The band gap of PtSn2Se3S3 (Cm) should come to 0.162 eV, within 0.020 eV. I search over the biaxial strain in the (001) plane, with rVV10 in the unnamed code. Only 0, +0.8, +1.6 and +2.4 % can be computed, so I stay with those.

I start at 0 %. It gives 0.509 eV. I started at one end of the available settings and the value was too high. Every remaining setting lies on one side. With +0.8 % the value is 0.413 eV. A linear estimate gives about +2.89 %. I take +2.4 %, the nearest setting, and get 0.160 eV. This is close enough to 0.162 eV. The search ends after three runs.